We seek the pressure that brings the mean nearest-neighbour distance of Hf3Nb2N5 (R-3m) to 2.213 Å, within 0.001 Å, using PBEsol calculations in Quantum ESPRESSO 7.5. Given: calculations can be carried out at 0, 3, 6 and 12 GPa and at no intermediate or further setting.

First run, at 0 GPa: 2.220 Å. Result so far: too high. Known relation: pressure usually brings the atoms closer together. Next setting accordingly: 3 GPa. Value: 2.213 Å. The target is 2.213 Å, and this result is within the tolerance. Total: two runs.